## Picking out one of the crystals of 5 elements by its band gap

Which of these 14 crystals of 5 elements has a band gap of 4.556 eV, within 0.100 eV? I calculated the band gap one candidate at a time with PBEsol in GPAW 26.7.0. All structures come from an earlier relaxation with PBE. The candidates, with their mean atomic mass, which is known already:

\begin{tabular}{lrr}
\hline
candidate & structure & mean atomic mass (u) \\
\hline
Al2Ga4Sb2AsP3 & Cm & 62.0 \\
AlGaIn2Sb3As & Pmm2 & 95.8 \\
Zn4Si2GeSnN8 & P1 & 38.8 \\
SrCaZrTiO6 & I-4 & 36.3 \\
CdHg3Te2SeS & Cm & 135.1 \\
BaCaYAsO6 & F-43m & 43.7 \\
Al2GaInAsP3 & Cm & 50.8 \\
Ti2Tl2AsPSe10 & Cm & 87.5 \\
BaScAlB2O7 & R3 & 28.6 \\
Al2GaInAs2P2 & P3m1 & 56.3 \\
AlGaIn2As2N2 & Pm & 63.0 \\
Hf2TiSnPb4O12 & Imm2 & 77.2 \\
ZnCd2TeSeS & Pmn2\_1 & 88.1 \\
MnCu2SnSe2S2 & P-42\_1m & 65.4 \\
\hline
\end{tabular}

Among crystals of 5 elements, a higher mean atomic mass has mostly gone with a smaller band gap in earlier results, so the search uses that as a guide.

The first run is for Ti2Tl2AsPSe10: 0.816 eV.

That's too low, so next is a crystal with a lower mean atomic mass: BaScAlB2O7, at 28.6 u. It gives 4.531 eV.

That matches the target of 4.556 eV, and the search is done after two runs.